Which of 10 tellurium-doped crystals has a maximum gap near the Fermi level of 0.23 eV, within 0.04 eV? We calculate the maximum gap near the Fermi level for one candidate at a time with GFN1-xTB in tblite. Earlier calculations provide the following values of the distance to the site's neighbours for the candidates.

```
candidate  crystal structure                             defect  mean distance to neighbours (Å)
B2AsN                  P-4m2         Te-doped, cell of 32 atoms                           2.1714
WMoSe4                 P-6m2         Te-doped, cell of 24 atoms                           2.7337
GaB4P5                    Cm         Te-doped, cell of 30 atoms                           2.3042
ZrSeS                   Imma         Te-doped, cell of 24 atoms                           2.9122
W3MoSe8                 Pmm2         Te-doped, cell of 24 atoms                           2.7143
WSe2                P6_3/mmc         Te-doped, cell of 24 atoms                           2.7110
WSeS                   P-6m2         Te-doped, cell of 24 atoms                           2.7143
PtSe2                      –  Te-doped, sheet, cell of 36 atoms                           2.6406
BP                  wurtzite         Te-doped, cell of 36 atoms                           2.2126
WS2                 P6_3/mmc         Te-doped, cell of 24 atoms                           2.7109
```

For tellurium-doped crystals, earlier results indicate that the distance to the site's neighbours and the maximum gap near the Fermi level mostly move in opposite directions. The search therefore picks candidates by their distance to the site's neighbours.

The first candidate is Te-doped PtSe2, with a maximum gap near the Fermi level of 0.99 eV. This is too high, so the next candidate has a larger distance to the site's neighbours: Te-doped ZrSeS, at 2.9122 Å. It gives 0.25 eV. After two runs, Te-doped ZrSeS reaches 0.25 eV and so meets the target of 0.23 eV.